In this exercise we ask at which biaxial strain in the (100) plane the mean nearest-neighbour distance of TiO2 (rutile) reaches 1.9743 Å, within 0.0010 Å. We answer the question with PBE calculations in VASP 6.6.1. The calculations in this exercise can only be run at the following settings: -1.5, -0.75, 0, +0.75 and +1.5 %.

We begin with a run at +0.75 %, which gives 1.9673 Å.

Our current result is too low, and we know that stretching a crystal usually moves its atoms apart. This tells us which side of the range to search, and the next run, with +1.5 %, gives 1.9744 Å. Since the value now falls within the tolerance, no further runs are needed, and the search finishes after two runs.